Selection by effective electron mass from crystals that contain scandium

Candidates are taken from 10 crystals that contain scandium and calculated one by one with SIESTA at the LDA level, until one has an effective electron mass within 0.06 mₑ of 0.58 mₑ. All structures had been relaxed beforehand using PBEsol. For each candidate, the band gap from earlier calculations is listed below.

```
candidate,structure,band gap (eV)
YSc2Ga3N6,Cm,0.83
Sc2AlInN4,R-3m,1.26
ScInN2,R-3m,1.78
YScInN3,Imm2,1.06
YSc3GaN5,Cm,0.35
ScGaCu2O4,P-31m,1.68
Sc2Al2InN5,Immm,1.31
ScTaO4,P2_1,3.02
Sc2SiGeO7,Cm,4.35
ScZnInO4,R3m,1.90
```

In earlier results for crystals that contain scandium, band gap and effective electron mass mostly rise together: a larger band gap means a larger effective electron mass. This informs which candidate is tried.

Candidate 1: ScInN2, result 0.66 mₑ.

Too high. Next candidate with a smaller band gap: ScGaCu2O4 (1.68 eV), result 0.60 mₑ.

This crystal fits the search, which ends after two runs.